**Finding a target bulk modulus among crystals that contain mercury**

This search covers 8 crystals that contain mercury. The target is a bulk modulus of 41.09 GPa, within 1.00 GPa. We run PBEsol in GPAW for one candidate at a time.

Earlier calculations give the mean nearest-neighbour distance of each candidate. The table lists them.

```
candidate          structure  mean nearest-neighbour distance (Å)
CdHg2Te2Se              P3m1                               2.7321
CsHgCl3     cubic perovskite                               2.8569
HgS                rock salt                               2.7333
ZnHgS2                 P-4m2                               2.3877
MgHgSn2As4               I-4                               2.6181
LiHg               CsCl type                               2.8401
Cd3HgSe2S2              Pmm2                               2.5678
Zn2CdHgS4               P3m1                               2.3755
```

For crystals that contain mercury, earlier results show that a larger mean nearest-neighbour distance mostly goes with a lower bulk modulus. We use this to pick the next candidate.

We start with HgS. Its bulk modulus comes out as 82.65 GPa. Too high. We move to a larger mean nearest-neighbour distance and choose CsHgCl3, whose mean nearest-neighbour distance is 2.8569 Å. The result is 34.72 GPa. The linear estimate for the mean nearest-neighbour distance is about 2.8405 Å. No crystal left matches it exactly. LiHg comes closest with 2.8401 Å and gives 38.86 GPa. After three runs, no crystal was found. The results point to a mean nearest-neighbour distance from 2.7333 Å to 2.8401 Å. None of the remaining candidates falls in this window. LiHg came closest, at 38.86 GPa.